### Looking through crystals that contain zinc for a given c-axis lattice thermal conductivity at 300 K

Using r2SCAN in the unnamed plane-wave code, we calculate the c-axis lattice thermal conductivity at 300 K of 12 crystals that contain zinc one by one until a value of 18.07 W/(m K), within 0.60 W/(m K), is found.

The table below gives the mean atomic mass of each candidate, which is known beforehand.

```
candidate    structure  mean atomic mass (u)
Mg3ZnSn2O8        R-3m                 35.98
ZnSnSb2          P-4m2                106.90
Zn5Cd2Te7          R3m                103.21
Mg2ZnCdS4         P3m1                 44.33
Zn3CdSe4         P-4m2                 78.05
Mg2ZnCd2Te5        R3m                 97.68
Zn3Cd2SeS4       I-4m2                 62.82
ZnCu2GeTe4       I-42m                 96.94
Zn2SiGeSb4         I-4                 89.81
MgZn4O5          I-4m2                 36.58
ZnCdTe2           P3m1                108.25
Zn2AlCuS4        I-42m                 43.69
```

Among crystals that contain zinc, a higher mean atomic mass mostly goes with a lower c-axis lattice thermal conductivity at 300 K, as earlier results show. This tells us which candidates to try first.

Starting with Zn3Cd2SeS4, we obtain a c-axis lattice thermal conductivity at 300 K of 3.58 W/(m K). The result lies below the target, and we therefore turn to a crystal with a lower mean atomic mass: Mg3ZnSn2O8, whose mean atomic mass is 35.98 u. It gives 18.21 W/(m K). This value lies within the tolerance of the target, so this crystal is the one we were looking for.